**Screening of crystals that contain caesium for a target minimum direct gap**

Among 14 crystals that contain caesium, a crystal with a minimum direct gap of 2.160 eV within 0.100 eV is sought. The candidates are calculated one after another with r2SCAN in GPAW. The following table lists the candidates together with their formation energy, taken from earlier calculations.

| candidate | formation energy (eV/atom) |
|---|---|
| CsCdBr3 (cubic perovskite) | −1.5936 |
| CsCuO (I4/mmm) | −1.0490 |
| CsGeI3 (Pnma) | −1.0665 |
| CsMgAgSe2 (P-4m2) | −0.5629 |
| CsGeI2Br (Pmmm) | −1.1179 |
| CsCuCl2 (P4/nmm) | −1.4029 |
| CsPbBr3 (Pnma) | −1.6207 |
| Cs2GeSnCl6 (Pm) | −1.5980 |
| CsSnF3 (R3c) | −2.6680 |
| CsTaS3 (P6_3mc) | −1.3879 |
| CsKH2F4 (I422) | −2.3843 |
| CsKSnH6O6 (R3) | −1.4199 |
| Cs2ZrI6 (Fm-3m) | −1.6562 |
| CsPbI3 (cubic perovskite) | −1.3182 |

The choice of candidates was guided by earlier results for crystals that contain caesium, according to which those with a higher formation energy mostly show a smaller minimum direct gap.

Calculation of CsKSnH6O6 as the first candidate yields 4.403 eV. To lower the result, a crystal with a higher formation energy is selected: CsMgAgSe2 (−0.5629 eV/atom). Its calculation yields 0.901 eV. A straight-line estimate through the latest two results gives a formation energy of about −0.8710 eV/atom. Of the candidates not yet calculated, CsCuO lies nearest, at −1.0490 eV/atom, and yields 1.341 eV. This result is too low, so a crystal with a lower formation energy is taken next: CsPbI3, with a formation energy of −1.3182 eV/atom. It gives 1.676 eV. The result lies below the target. Accordingly, CsCuCl2, whose formation energy of −1.4029 eV/atom is lower, is calculated next and gives 2.140 eV. This crystal meets the target within the tolerance and is thus the one being looked for.